### Pressure as a control on the lattice parameter a of Al3BN4 (P3m1)

Which pressure gives Al3BN4 (P3m1) a lattice parameter a of 3.0015 Å, within 0.0010 Å, is the question here, and calculations with PBE in VASP settle it. We restrict the runs to 0, 2, 4 and 6 GPa, and no intermediate settings are computed.

A first run at 0 GPa returns 3.0110 Å. The value so far is too high. Since pressure usually shortens the lattice parameters, the search moves to 4 GPa, which gives 2.9917 Å. The linear estimate from the last two runs points to about 2.0 GPa. We run the nearest available setting, 2 GPa, and obtain 3.0011 Å. With this result inside the tolerance, the search concludes.